## Picking one of the crystals that contain manganese by its mean nearest-neighbour distance

We have 16 crystals that contain manganese. We want one with a mean nearest-neighbour distance of 2.469 Å, give or take 0.030 Å. Each candidate is calculated separately with r2SCAN in VASP 6.6.1.

We already know the mean atomic mass of each candidate. They are shown in the table below.

| candidate | structure | mean atomic mass (u) |
|---|---|---|
| Ba2MnMoO6 | Fm-3m | 52 |
| V2Mn2O7 | C2/m | 29 |
| ZrMnO3 | R3c | 39 |
| MnPd2Sn | Heusler | 97 |
| MnFeNi3Pd3 | P4mm | 76 |
| MnAlFe2 | Heusler | 48 |
| Mn2P | I4/mcm | 47 |
| MnAl2 | fluorite | 36 |
| VMnGaNi | F-43m | 59 |
| MnAlCo2 | P4_2/mmc | 50 |
| MnAl2Re3 | Amm2 | 111 |
| CsMnBi | P4/nmm | 132 |
| V3MnAl2B4 | Cm | 30 |
| Mn2Co4PbSb | P4/mmm | 84 |
| Mn4Al3 | I4/mmm | 43 |
| Mn2AlGaPb2 | P4mm | 103 |

Earlier results for crystals that contain manganese show a trend. Those with a higher mean atomic mass mostly have a larger mean nearest-neighbour distance. We use this to guide our choice. The search starts at V3MnAl2B4. There the mean nearest-neighbour distance is 2.032 Å. This result is too low. So we pick a crystal with a higher mean atomic mass. We choose MnFeNi3Pd3, whose mean atomic mass is 76 u. It gives 2.561 Å. By a straight line through the last two points, the target lies near 68 u in mean atomic mass. VMnGaNi (59 u) is nearest and gives 2.485 Å. This crystal is the one we wanted. The search ends after three runs.